## Finding a target effective hole mass within crystals of space group Imm2 that contain selenium

The question is which of 8 crystals of space group Imm2 that contain selenium reaches an effective hole mass of 0.854 mₑ, within 0.020 mₑ. I compute the candidates one by one with PBE+D3(BJ) in VASP.

Earlier calculations provide the minimum direct gap for each candidate, as follows.

```json
[
  {"candidate": "Mo2TeSe3", "minimum direct gap (eV)": 0.9},
  {"candidate": "W3MoSe2S6", "minimum direct gap (eV)": 1.2},
  {"candidate": "WMoTe2Se2", "minimum direct gap (eV)": 0.9},
  {"candidate": "MoSeS", "minimum direct gap (eV)": 1.3},
  {"candidate": "LiSe2ClO2", "minimum direct gap (eV)": 0.8},
  {"candidate": "W3MoSe8", "minimum direct gap (eV)": 1.2},
  {"candidate": "WSeS", "minimum direct gap (eV)": 1.4},
  {"candidate": "WMo3Se8", "minimum direct gap (eV)": 1.2}
]
```

Among crystals of space group Imm2 that contain selenium, those with a larger minimum direct gap have mostly shown a smaller effective hole mass in earlier results. I relied on this when selecting candidates.

Starting with MoSeS, I obtain an effective hole mass of 0.824 mₑ.

Too low, so next comes W3MoSe8 with a smaller minimum direct gap of 1.2 eV, giving 0.862 mₑ.

With this result, the search is complete. This is the crystal I was after.